Looking for the right elastic constant C13 among crystals of space group P-3m1 that contain tellurium

Calculations with PBEsol in VASP are made one candidate at a time, to find which of 10 crystals of space group P-3m1 that contain tellurium has an elastic constant C13 of 27.2 GPa, within 0.9 GPa.

The table below lists the formation energy of each candidate, taken from earlier calculations.

| candidate | formation energy (eV/atom) |
|---|---|
| ZnPb2Te3 | -0.2661 |
| Cd3Te2Se | -0.3150 |
| Zn3TeSe2 | -0.3204 |
| Sn3TeSe2 | -0.3921 |
| Ca2MgTe3 | -1.3648 |
| ZnCoTe2 | -0.0830 |
| Ge2PbTe3 | -0.1747 |
| Sn3Te2S | -0.3312 |
| SrCa2Te3 | -1.6752 |
| ZnPb2Te2S | -0.3377 |

For crystals of space group P-3m1 that contain tellurium, earlier calculations suggest that the elastic constant C13 is mostly higher when the formation energy is higher. The choice of candidates follows that trend.

First up is Sn3TeSe2, with a result of 40.6 GPa.

Since the value is above the target, Ca2MgTe3 follows, its formation energy of -1.3648 eV/atom being lower. It returns 29.3 GPa.

A linear estimate aims at a formation energy of about -1.5456 eV/atom, and SrCa2Te3, at -1.6752 eV/atom, is the nearest candidate remaining. It gives 27.4 GPa.

This is the crystal the search was looking for, found after three runs.